The search covers 13 crystals of four elements. The goal is a band gap of 3.9 eV within 0.2 eV, calculated for each candidate in turn with vdW-DF-cx in SIESTA. You start from structures that were already relaxed with r2SCAN+D3(BJ). Here is the known mean atomic mass of each candidate.

```
candidate   structure  mean atomic mass (u)
H6C6Br3N       P2_1/m                 20.74
TiN2O6F2        P-3m1                 19.08
VMo3Se2S6          Pm                 57.42
TaPt2SnTe8       P2/m                142.55
WMo3Se2S6          Pm                 68.50
NbTlTe2Se2      P-6m2                118.40
SnH9C3I        P2_1/m                 20.77
TaWMoS6          P3m1                 72.57
YNbTe2Se2       P-6m2                 99.16
ZrHf2Se2S4       C2/m                 81.60
SnH9C3Br       P2_1/m                 17.41
TiSb2O6F2       P-3m1                 38.67
Pt4Te3Se4S         Cm                125.92
```

Among crystals of four elements, those with a higher mean atomic mass mostly have a smaller band gap in earlier results, and this guides our choice.

The search begins with TaWMoS6. The calculation yields a band gap of 0.0 eV.

Too low, so you choose SnH9C3Br, whose mean atomic mass is lower at 17.41 u. The calculation gives 4.4 eV.

A linear estimate from the last two results points to a mean atomic mass near 23.68 u. The closest remaining candidate is SnH9C3I (20.77 u), which yields 3.8 eV.

The value is close enough to 3.9 eV, so this crystal is the answer.